One by one, 11 films with (001) faces can be calculated with PBE in GPAW. The question is which of them has an ionisation energy of 4.168 eV, within 0.100 eV. Earlier calculations supply one number per candidate, the mean nearest-neighbour distance:

| candidate | crystal structure | film | mean nearest-neighbour distance (Å) |
|---|---|---|---|
| SiGeO4(001) | P2/c | 9.3 Å | 1.7361 |
| MgTi2O5(001) | Cmcm | 5.1 Å | 1.8257 |
| GeO2(001) | rutile | 10.2 Å | 1.8673 |
| SrO(001) | – | 13 Å, Sr at the surface | 2.5413 |
| SiO2(001) | rutile | 8.1 Å | 1.7126 |
| CsI3(001) | Pnma | 5.2 Å | 3.1856 |
| Na3AsS4(001) | P-42_1c | 18.0 Å | 2.4580 |
| Mg2TeSe(001) | – | 12 Å, Se at the surface | 2.7209 |
| AlN(001) | rock salt | 8.1 Å | 2.0263 |
| BaSe(001) | rock salt | 10.0 Å | 3.2877 |
| SrTe2(001) | Pa-3 | 15.9 Å | 2.9653 |

The search is guided by earlier results for films with (001) faces, in which a larger mean nearest-neighbour distance usually came with a lower ionisation energy.

1. The search starts with Mg2TeSe(001), whose ionisation energy turns out to be 4.856 eV.
2. Since the result is too high, the search turns to SrTe2(001), whose mean nearest-neighbour distance is larger at 2.9653 Å. Its result is 5.021 eV.
3. Here the rule of thumb fails: SrTe2(001) takes the result away from the target. Clearly the mean nearest-neighbour distance is not the whole story, and the search goes on. Since the result is too high, the search turns to BaSe(001), whose mean nearest-neighbour distance is larger at 3.2877 Å. Its result is 4.229 eV.

The value lies within the tolerance, which makes this crystal the answer to the search.